The task: find one of 11 crystals of space group I-4m2 whose maximum zone-centre phonon frequency without LO shift is 616.76 cm⁻¹, within 30.00 cm⁻¹. We calculate candidates one by one with SevenNet-l3i5 in SevenNet. The table gives the known mean atomic mass of each candidate.

```
candidate  mean atomic mass (u)
TiSi2SnO8                 29.23
TiIrO4                    50.68
AlCuAu2                  121.12
BaCoNiAs2                 80.96
Si2Ge3Pb                  80.21
GeBi2S4                   88.40
HfSi2SnO8                 40.11
HfVO4                     48.90
MgCd2Se2S                 73.19
ZrSi2SnO8                 32.84
Co2PtIr                  126.29
```

The choice follows a trend from earlier results for crystals of space group I-4m2: a higher mean atomic mass mostly comes with a lower maximum zone-centre phonon frequency without LO shift. First we calculate Co2PtIr. We get 214.85 cm⁻¹. The value falls short. We choose GeBi2S4, whose mean atomic mass of 88.40 u is lower. The calculation yields 213.61 cm⁻¹. The result for GeBi2S4 moves away from the target. This goes against the rule of thumb. So the mean atomic mass is not all that counts. The search goes on. We need a higher value, so we move to a lower mean atomic mass. HfVO4 has 48.90 u and gives 610.10 cm⁻¹. So this crystal is the one we want. The search ends.